### Matching a prescribed Young's modulus within a set of crystals of three elements

Which of 14 crystals of three elements has a Young's modulus of 51 GPa, within 10 GPa? I calculate the Young's modulus candidate by candidate with PET-OMAD-S in UPET. From earlier calculations I already have the mean nearest-neighbour distance for every candidate:

| candidate | mean nearest-neighbour distance (Å) |
|---|---|
| K2HCl (R-3m) | 2.943 |
| MgPb2S3 (Pmn2_1) | 2.655 |
| GaAlN2 (Pmn2_1) | 1.909 |
| ScGaAg2 (Heusler) | 2.812 |
| Re3Sb2S3 (P-62m) | 2.467 |
| In2Ag3Au3 (P-6m2) | 2.907 |
| CsW2S6 (Fd-3m) | 2.512 |
| HfAlNi2 (Heusler) | 2.609 |
| AlCuPt (Imm2) | 2.605 |
| TiAl4Mo (C2/m) | 2.628 |
| In2SbP3 (P-6m2) | 2.757 |
| NbWSi4 (C2/m) | 2.629 |
| ZnAl4Pt (I422) | 2.605 |
| Ti3Nb2N5 (I4/mmm) | 2.106 |

Earlier results for crystals of three elements show that those with a larger mean nearest-neighbour distance mostly have a lower Young's modulus. I use this to guide the choice of the next candidate. For the first candidate, HfAlNi2, the result is 129 GPa. Since the result exceeds the target, I choose ScGaAg2, with a larger mean nearest-neighbour distance of 2.812 Å. It yields 46 GPa. This crystal is the one I was looking for, so the search ends here.